**Screening of crystals of space group P3m1 that contain oxygen for a chosen band gap**

The question here is which of 9 crystals of space group P3m1 that contain oxygen has a band gap of 3.0 eV, within 0.2 eV. I calculated the band gap for one candidate at a time with r2SCAN in VASP 6.6.1. The crystal structures were relaxed beforehand with a different method, PBEsol. The search draws on the known mean atomic mass of each candidate, given in this table.

| candidate | mean atomic mass (u) |
|---|---|
| Mg4HfGeO8 | 34.0 |
| ScBiO3 | 60.4 |
| TiSi3O8 | 21.7 |
| AgSbSeO | 81.2 |
| HfSi3O8 | 32.6 |
| LaAlO3 | 42.8 |
| ZrSi3O8 | 25.3 |
| WMoTeO9 | 45.9 |
| InAgSO | 67.7 |

For crystals of space group P3m1 that contain oxygen, earlier results indicate that the band gap is mostly smaller where the mean atomic mass is higher. I chose the candidates accordingly.

A first calculation for HfSi3O8 gave 5.0 eV. With the result too high, a higher mean atomic mass was called for, and WMoTeO9 (45.9 u) came next, giving 1.7 eV. I estimated the required mean atomic mass at about 40.7 u with a straight line through the last two points. LaAlO3, at 42.8 u, was the closest match left and gave 3.0 eV. Its value matches the target of 3.0 eV within the tolerance, so this is the crystal I was looking for.